## Matching a target defect formation energy among iodine vacancies

Which of 12 iodine vacancies had a defect formation energy of 1.8 eV, to within 0.1 eV, was determined by calculating one candidate at a time with MACE-MPA-0 in MACE.

Earlier calculations had already given the maximum shift of a host atom of every candidate. These values were as follows.

| candidate | crystal structure | defect | max. shift of a host atom (Å) |
|---|---|---|---|
| CdHgAsI | R3m | I vacancy, cell of 27 atoms | 0.4 |
| Li2ICl | R-3m | I vacancy, cell of 27 atoms | 0.3 |
| BaI2 | P-62m | I vacancy (4-fold site), cell of 26 atoms | 0.5 |
| Ca3PI3 | Pm-3m | I vacancy, cell of 27 atoms | 0.1 |
| RbKIBr | P4/mmm | I vacancy, cell of 31 atoms | 0.1 |
| CdHgPI | Pmm2 | I vacancy, cell of 31 atoms | 0.4 |
| Ba2SbI | P3m1 | I vacancy, cell of 35 atoms | 0.1 |
| Tl3ICl2 | P-6m2 | I vacancy, cell of 23 atoms | 0.3 |
| TlGeI3 | Cmcm | I vacancy (site 2 of 2), cell of 29 atoms | 0.4 |
| Ag3IBr2 | P-3m1 | I vacancy, cell of 23 atoms | 0.5 |
| RbI | rock salt | I vacancy, cell of 31 atoms | 0.1 |
| CsI | rock salt | I vacancy, cell of 31 atoms | 0.1 |

Since earlier results for iodine vacancies had mostly paired a larger maximum shift of a host atom with a lower defect formation energy, this relation was used to pick the next candidate.

First, the I vacancy in Li2ICl was calculated, giving 2.1 eV.

Since the value was above the target, the search moved to a larger maximum shift of a host atom with the I vacancy in CdHgAsI, at 0.4 Å, which gave 1.8 eV.

This crystal met the tolerance, and the search stopped after two runs.